The target is a mean nearest-neighbour distance of 1.7881 Å for SiO2 (P4_2/mnm), to within 0.0020 Å. The setting varied is strain along [001] under uniaxial stress, and each run uses PBE in VASP 6.6.1. The data cover the settings -1, 0, +1 and +2 % and no others.

At 0 %, the starting point, the result is 1.7752 Å. At this point the value is too low. From physics, stretching a crystal usually moves its atoms apart, so +1 % comes next, with a result of 1.7845 Å. Moving further in the same direction, to +2 %, gives 1.7940 Å. Between +1 % and +2 %, which are neighbours among the available settings, the result passes through 1.7881 Å, yet neither run lands within the tolerance. The search ends with +1 % as the closest, at 1.7845 Å. Interpolating linearly gives about +1.4 %.